### Tuning the maximum zone-centre phonon frequency without LO shift of ZnS (zinc blende) by strain along [111] under uniaxial stress

The aim is to find the strain along [111] under uniaxial stress that brings the maximum zone-centre phonon frequency without LO shift of ZnS (zinc blende) to 284 cm⁻¹, within 1 cm⁻¹. Each run is a PBEsol calculation in VASP. For reference, the available settings are -2, -1, 0, +1 and +2 %, and no others.

A first run is made at 0 %. The result is 280 cm⁻¹. That lies too low. To see how the value responds, a second run follows at +2 %, giving 277 cm⁻¹. A linear estimate from the last two runs puts the target near −2.7 %. The closest setting that can be used is −2 %, and it gives 287 cm⁻¹. The last two points define a straight line that meets the target at about −0.8 %. At −1 %, the closest available setting, the value is 284 cm⁻¹. The value is now close enough to 284 cm⁻¹, and the search ends after four runs.